### The mean nearest-neighbour distance of MoSnSeS3 (P3m1) as a function of pressure: search for the target value

The pressure at which the mean nearest-neighbour distance of MoSnSeS3 (P3m1) reaches 2.509 Å within 0.001 Å is sought. It is determined by r2SCAN+rVV10 calculations with the unnamed plane-wave code. Calculations can be carried out only at 0, 1.5, 3 and 6 GPa.

At 3 GPa, a value of 2.502 Å is obtained. It is known that pressure usually brings the atoms closer together. With the current value too low, 0 GPa was therefore chosen next, and 2.517 Å was obtained. A straight line through the last two runs reaches the target at about 1.6 GPa. The nearest available setting is 1.5 GPa, which gives 2.509 Å. This result lies within the tolerance of the target value, so no further runs were made.